Biaxial strain in the (10-10) plane as a control on the density of Ga2InAs3 (P3m1)

I now ask what biaxial strain in the (10-10) plane brings the density of Ga2InAs3 (P3m1) to 5.350 g/cm³, allowing a tolerance of 0.008 g/cm³. To find out, I carried out a series of PBEsol calculations in VASP. Calculations are available only at the following settings: -0.8, 0, +0.8 and +1.6 %.

I started the search at 0 %, where the value comes out as 5.405 g/cm³. The value so far is too high. Since stretching a crystal usually lowers its density, I move to +1.6 %, which gives 5.293 g/cm³.

On a linear estimate from the last two runs, the target lies at about +0.79 %. The next run was therefore at +0.8 %, which is as close as the settings allow, and it gives 5.350 g/cm³. With this result inside the tolerance, no further runs are needed. The search took three runs.